## The lattice parameter a of Li (bcc) as a function of pressure

I sought the pressure at which the lattice parameter a of Li (bcc) comes to 3.287 Å with a tolerance of 0.010 Å, running PET-OMAD-S calculations in UPET at several settings. Calculations are available only at the following settings: 0, 1, 2 and 4 GPa.

I started the search at 0 GPa, where the value comes out as 3.433 Å.

The value so far is too high. Since pressure usually shortens the lattice parameters, I move to 2 GPa, which gives 3.293 Å. With this result inside the tolerance, no further runs are needed. The search took two runs.